A search over the share of Sr replaced by Ba for a given lattice parameter a of Sr4CaO5 (I4/m)

The exercise asked at which share of Sr replaced by Ba the lattice parameter a of Sr4CaO5 (I4/m) reached 8.4487 Å, within 0.0200 Å. Calculations with PBEsol in VASP were used to answer it. Runs could be carried out only at 0, 25, 50, 75 and 100 %, so the search was restricted to these settings.

Starting at 0 %, we found 8.0060 Å. With the first run at the end of the available range and its result too low, every remaining candidate lay on one side. We took 50 % next and obtained 8.2419 Å.

From the last two runs, a linear estimate put the target at about 94 %. The nearest setting we could use was 100 %. It gave 8.4583 Å. This fell within the tolerance, so the search was complete after three runs.